## Target minimum direct gap within a set of crystals that contain carbon

Among 13 crystals that contain carbon, one is sought whose minimum direct gap equals 0.80 eV to within 0.10 eV. Calculations with PBEsol in VASP 6.6.1 are made for a single candidate at a time. The candidates and their mean nearest-neighbour distance, as obtained in earlier calculations, are tabulated below.

```
candidate   structure  mean nearest-neighbour distance (Å)
CO2            P6_222                               1.3889
Cs2PtC2         P-3m1                               2.2140
K2CO3        P6_3/mmc                               1.7860
ZnGeCS           Pmm2                               2.0612
Sc3C2Cl         P-3m1                               2.3321
CsLu2AsC         P4mm                               2.6488
KC           I4_1/acd                               2.1227
Se2C           C222_1                               1.9909
ZnCdC4S4N4        I-4                               1.4591
Si4GeC5           I-4                               1.8945
Cs4CuRhC4       P-3m1                               2.2100
Si3SnC4          Amm2                               1.9151
MgCd2C3N6        C2/m                               1.5020
```

In earlier work on crystals that contain carbon, those with a larger mean nearest-neighbour distance were mostly found to have a smaller minimum direct gap. Candidates are picked with this in mind.

The first candidate is ZnCdC4S4N4, whose minimum direct gap comes out at 3.70 eV.

Since the result is above the target, ZnGeCS is chosen next for its larger mean nearest-neighbour distance of 2.0612 Å. Its result is 0.82 eV.

That matches the target of 0.80 eV to within tolerance, so this crystal is the one sought, found after two runs.